**Finding the biaxial strain in the (010) plane that gives Ga2In2SbP3 (Cm) a target density**

I wanted to find the biaxial strain in the (010) plane at which Ga2In2SbP3 (Cm) has a density of 4.883 g/cm³, give or take 0.010 g/cm³, and used GFN1-xTB in tblite 0.8.0 to get there. Keep in mind that I can only compute at -1.5, 0, +1.5 and +3 %.

At 0 % the first calculation gives 4.800 g/cm³. At this point the value is too low. Since stretching a crystal usually lowers its density, I moved to -1.5 %, which gave 4.879 g/cm³. That is within the tolerance, so I stopped there.